The goal here is to find, among 10 crystals of three elements, a crystal with a minimum direct gap of 1.67 eV, within 0.10 eV. Each candidate is calculated separately with PBEsol0 in VASP. The structures used here come from an earlier relaxation with PBEsol, not with the method of the present calculations.

The table below lists the mean atomic mass of each candidate, which is already known.

```
candidate,structure,mean atomic mass (u)
La3ReO8,Cmcm,60.91
Al2GaAs3,P3m1,58.08
Cd5Te4S,R3m,110.45
MgSnO3,R-3,38.20
Mg2Hg3Se5,Imm2,104.52
HfSiO4,Cmmm,45.10
ScAl2N3,P3m1,23.49
CdZnS2,P-4m2,60.48
SnSiO4,Cmmm,35.13
Ce2SnO6,P-3m1,54.99
```

Among crystals of three elements, earlier results suggest that the minimum direct gap is mostly smaller when the mean atomic mass is higher. The search makes use of this trend.

For SnSiO4, the first candidate, the calculated minimum direct gap is 4.76 eV. Too high. The next choice is Mg2Hg3Se5, with a higher mean atomic mass of 104.52 u, and it yields 1.70 eV. The search ends here, as this crystal matches what we were looking for.